At which biaxial strain in the (001) plane does the mean nearest-neighbour distance of HfVO4 (Pc) reach 1.927 Å, within 0.002 Å? Calculations with PET-OMat-S in UPET answer this. Runs can only be done at -2, -1, 0, +1 and +2 %. Nothing in between is available.

At −2 %, the first calculation yields 1.918 Å. So far the result is too low. It is known that stretching a crystal usually moves its atoms apart. This points to −1 % as the next setting, and it gives 1.927 Å. That is close enough to the target of 1.927 Å, so the search stops here after two runs.